# Search for a target density in a set of crystals of space group Pm-3n

This brief records a search among 11 crystals of space group Pm-3n for a density of 3.186 g/cm³ (tolerance 0.600 g/cm³). Each candidate is calculated in turn with the unnamed code at the PBEsol level. The table below gives the known mean atomic mass for every candidate.

<table>
<tr><th>candidate</th><th>mean atomic mass (u)</th></tr>
<tr><td>Ir</td><td>192.2</td></tr>
<tr><td>Nb3Ir</td><td>117.7</td></tr>
<tr><td>Cl</td><td>35.5</td></tr>
<tr><td>Ti3Pt</td><td>84.7</td></tr>
<tr><td>Zr</td><td>91.2</td></tr>
<tr><td>SrB3C3</td><td>22.3</td></tr>
<tr><td>InP</td><td>72.9</td></tr>
<tr><td>W</td><td>183.8</td></tr>
<tr><td>V3Si</td><td>45.2</td></tr>
<tr><td>Nb3Tl</td><td>120.8</td></tr>
<tr><td>Ni</td><td>58.7</td></tr>
</table>

The selection is guided by a trend seen in earlier results for crystals of space group Pm-3n: those with a higher mean atomic mass tend to have a higher density.

Calculation begins with Ni, which gives 9.212 g/cm³.

Since the value exceeds the target, the next candidate has a lower mean atomic mass. This is Cl (35.5 u), which yields 3.117 g/cm³.

With this result inside the tolerance, the crystal is identified and the search stops.